A search over crystals that contain chromium for a given maximum atomic spin moment

The question here is which of 12 crystals that contain chromium has a maximum atomic spin moment of 2.44 μB, within 0.10 μB. The maximum atomic spin moment is calculated with PBE in VASP 6.6.1, one candidate at a time. From earlier calculations, the mean nearest-neighbour distance of each candidate is already known. Here they are:

| candidate | structure | mean nearest-neighbour distance (Å) |
|---|---|---|
| ZrCr2N3 | Immm | 2.0908 |
| Ta2CrN3 | P-6 | 2.0585 |
| Ba2TiCrO6 | P4/mmm | 2.1426 |
| CrSi2 | fluorite | 2.4564 |
| CrP | rock salt | 2.4465 |
| Cr2SbAs | P-6m2 | 2.6152 |
| CrGa2Fe | P4/mmm | 2.5465 |
| Cr2MoO9 | P-3m1 | 1.8202 |
| LiCr2InF8 | I422 | 2.0347 |
| CrMoO6 | P4/mmm | 1.8336 |
| CrO2 | P4_2/mnm | 1.9090 |
| Cr3TlB4 | Pmmm | 2.0341 |

The choice was guided by earlier results for crystals that contain chromium, where those with a larger mean nearest-neighbour distance mostly had a larger maximum atomic spin moment.

I started with CrGa2Fe, which gave 2.91 μB.

That is too high, so the next candidate has a smaller mean nearest-neighbour distance: CrSi2, with 2.4564 Å. It gave 2.44 μB.

That matches the target of 2.44 μB within the tolerance, so this is the crystal I was looking for. It took two runs to find it.